**Reaching a target transverse strain in Zn6TeS5 (Cm) by adjusting the strain along [100] under uniaxial stress**

The question here is at which strain along [100] under uniaxial stress the transverse strain of Zn6TeS5 (Cm) reaches 0.46 %, within 0.06 %. We answer it with Stillinger-Weber calculations in LAMMPS. The available settings are limited to -2, -1, +1 and +2 %.

We start at -2 % and get 0.64 %. Our current value is too high, and a crystal that is stretched in one direction usually shrinks across it. The search therefore moves to +1 %, which gives -0.30 %.

Drawing a straight line through the last two results, we expect the target near -1.4 %. We take the closest available setting, -1 %, and get 0.32 %. The target of 0.46 % sits between the results for -2 % and -1 %, two neighbouring settings, but neither comes within the tolerance. The search therefore ends with no setting found. The closer result belongs to -1 % at 0.32 %, and a straight line between the two gives about -1.4 % as the point where the target would be met.